We want the Fermi velocity of GeSn (I-4m2) to be 12.183 ×10⁵ m/s, within 0.020 ×10⁵ m/s, and vary the biaxial strain in the (110) plane to get there. The calculations use PBEsol in GPAW 26.7.0. These values rest on structures relaxed earlier with PBE. Only the following settings can be run: -1, -0.5, 0, +0.5 and +1 %.

A first calculation at +1 % gives 11.985 ×10⁵ m/s. Next run: +0.5 %, which gives 12.087 ×10⁵ m/s. It was chosen because the first run used a setting at one end of the range and gave too low a value, so all remaining candidates lie on one side. A straight line through the last two runs reaches the target at about +0.03 %. The nearest available setting is 0 %, which gives 12.186 ×10⁵ m/s. The run at 0 % gives 12.186 ×10⁵ m/s, close enough to 12.183 ×10⁵ m/s. The search is finished after three runs.